**Dependence of the volume per atom of AlGa3O6 (R3) on biaxial strain in the (0001) plane**

Calculations with PBE, performed in Quantum ESPRESSO, are used to determine the biaxial strain in the (0001) plane at which AlGa3O6 (R3) attains a volume per atom of 9.830 Å³, within 0.030 Å³. The admissible settings for a run are limited to -1, 0, +1 and +2 %.

The search begins at 0 %, where the result is 9.746 Å³. At this stage the result was too low. It is known that stretching a crystal usually gives it more volume. Accordingly, the search moved to +1 %, where the calculated value was 9.877 Å³. Between the adjacent settings 0 % and +1 % the calculated value passes the target of 9.830 Å³, but neither result is within the tolerance. Interpolating linearly gives an estimated setting of about +0.6 %. The closest result obtained is that for +1 %, 9.877 Å³.